Our aim was to tune the share of W replaced by Mo until the formation energy of NbW3Se8 (Pmm2) came within 0.005 eV/atom of -0.609 eV/atom. All runs were done in the unnamed code with rVV10. Our choice was restricted to the settings we could actually run, which were 0, 33.3, 66.7 and 100 %.

At 33.3 %, the result is -0.571 eV/atom.

The value is above the target, but from a single run we do not know in which direction to move. A second run at 66.7 % gives -0.606 eV/atom. That lies within the tolerance of the target, so no more runs are needed.